## Setting biaxial strain in the (0001) plane for a target volume per atom in ZnBeTeSe (R3m)

The question is at which biaxial strain in the (0001) plane the volume per atom of ZnBeTeSe (R3m) reaches 22.09 Å³, within 0.07 Å³. Calculations with PET-MAD-S 1.6 in UPET 0.3.1 answer it. Runs are available only at the following settings: -3, -2, -1 and 0 %.

The first run, at 0 %, gives 22.64 Å³. The result up to now is too high. The relevant fact is that stretching a crystal usually gives it more volume. This points toward -2 %. At -2 % the value is 21.96 Å³. The target lies between the results at -2 % and 0 %. The next run is at -1 %, between the two. It gives 22.30 Å³. No available setting meets the target of 22.09 Å³. The two neighbouring settings -2 % and -1 % bracket it. Both results fall outside the tolerance. The nearest is -2 %, which gives 21.96 Å³. Linear interpolation puts the target near -1.6 %.